# Searching over pressure for a target change in volume per atom in Cu (fcc)

I looked for the pressure at which Cu (fcc) has a change in volume per atom of -3.792 %, allowing 0.100 % either way, and used PBE in GPAW for every run. The available settings are 1.5, 3, 4.5 and 6 GPa. No runs are possible between or beyond these values.

The first run, at 4.5 GPa, gave -2.974 %. The result lies above the target, but one run says nothing about the direction, so I added a run at 3 GPa. That gave -2.037 %.

A straight line through the last two runs reaches the target at about 5.8 GPa. The nearest setting available is 6 GPa, and it gave -3.860 %. Since this lies within the tolerance, no further runs were needed. The search took three runs in total.